The search covers 10 crystals of space group Fm-3m, looking for one with a density of 6.8 g/cm³, within 0.3 g/cm³. Each candidate is calculated separately with MS2 in VASP 6.6.1. For each candidate, the table below gives its mean atomic mass, which is known beforehand.

| candidate | mean atomic mass (u) |
|---|---|
| InPd6Sn | 109 |
| K2TaNbO6 | 45 |
| Ba2MnTeO6 | 55 |
| Li6MgCl8 | 23 |
| InAu6Sn | 177 |
| Li6MgI8 | 72 |
| InAg6Sn | 110 |
| Ba2TiSnO6 | 54 |
| Ba2ZrHfO6 | 64 |
| InCu6Sn | 77 |

A pattern from earlier results for crystals of space group Fm-3m helps here: those whose mean atomic mass is higher mostly have a density that is higher.

For K2TaNbO6, the first candidate, the result is 5.8 g/cm³. The value is below the target, so the next choice is Ba2MnTeO6, with a higher mean atomic mass of 55 u, and it gives 6.7 g/cm³. The value lies within the tolerance, which makes this crystal the answer to the search.